The share of Hf replaced by Nb at which the density of states near the Fermi level of HfC (rock salt) reaches 0.339 states/eV per atom, within 0.004 states/eV per atom, was sought by calculations at the PBEsol level with SIESTA 5.4.2. For this search, computations are limited to the settings 0, 25, 75 and 100 %.

At 100 %, a value of 0.353 states/eV per atom was obtained in the first run. A value above the target was obtained in the first run, which used a setting at one end of the range. The search is therefore continued on the one remaining side, with 75 %. The result is 0.331 states/eV per atom. No setting reaches the target within the tolerance. The target of 0.339 states/eV per atom lies between the results for the neighbouring settings 75 % and 100 %, but neither result is close enough. The closest is obtained with 75 %, at 0.331 states/eV per atom. A straight line between the two results reaches the target at about 84 %.